Effect of pressure on the volume per atom of Cu2HgSiS4 (I-42m), with a target value in view

The aim is to find the pressure at which Cu2HgSiS4 (I-42m) has a volume per atom of 17.833 Å³, to within 0.070 Å³. I use PBEsol in GPAW. I can run calculations only at the following settings: 0, 2, 4, 6 and 8 GPa.

At 0 GPa, the result is 18.939 Å³.
My current result is too high, and pressure lowers the volume per atom. I therefore chose 2 GPa and obtained 18.518 Å³.
A linear estimate from the two latest runs gives about 5.3 GPa. The closest setting I can use is 6 GPa. It gives 17.810 Å³.
It matches the target of 17.833 Å³ within the tolerance. Search complete.